A target longitudinal speed of sound among crystals of three elements

Which of 10 crystals of three elements has a longitudinal speed of sound of 5.84 km/s, within 0.09 km/s? The longitudinal speed of sound is calculated for one candidate at a time, with SevenNet-l3i5 in SevenNet 0.13.0. The table below gives the known mean atomic mass of every candidate.

| candidate | mean atomic mass (u) |
|---|---|
| MgGeAs2 (Pna2_1) | 61.69 |
| Fe2BiP (P-6m2) | 87.91 |
| AlCuPt2 (I-4m2) | 120.17 |
| Sr2Ti2O5 (P4/mmm) | 39.00 |
| Zr2TeN (Pmm2) | 81.01 |
| Y2Si2S7 (C2/m) | 41.67 |
| HfVNi2 (P4/mmm) | 86.70 |
| Hf2Ti6C5 (R-3m) | 54.17 |
| ZrVC (R3m) | 51.39 |
| ZnSnO3 (R32) | 46.42 |

The search was guided by earlier results for crystals of three elements. In these, the longitudinal speed of sound is mostly lower where the mean atomic mass is higher.

The first candidate is Fe2BiP. Its longitudinal speed of sound is 3.93 km/s.

The result is too low. The next crystal, Sr2Ti2O5, has a lower mean atomic mass of 39.00 u. It yields 6.47 km/s.

The last two results define a straight line. It reaches the target near a mean atomic mass of 51.13 u. ZrVC, with 51.39 u, is closest. It yields 5.92 km/s.

This crystal is therefore the one sought.